Mean nearest-neighbour distance of In2TeS (Fmmm) as a function of biaxial strain in the (001) plane

For In2TeS (Fmmm), the question is which biaxial strain in the (001) plane gives a mean nearest-neighbour distance of 2.8247 Å within 0.0010 Å. Each run is a PET-MAD-S 1.6 calculation in UPET 0.3.1. The answer is limited to the computed settings, which are -1.6, -0.8, 0, +0.8 and +1.6 %.

First run: 0 %, giving 2.8314 Å. The value so far is too high. Since stretching a crystal usually moves its atoms apart, the next run uses −0.8 %, which gives 2.8241 Å. This is within the tolerance of the target, and the search ends after two runs.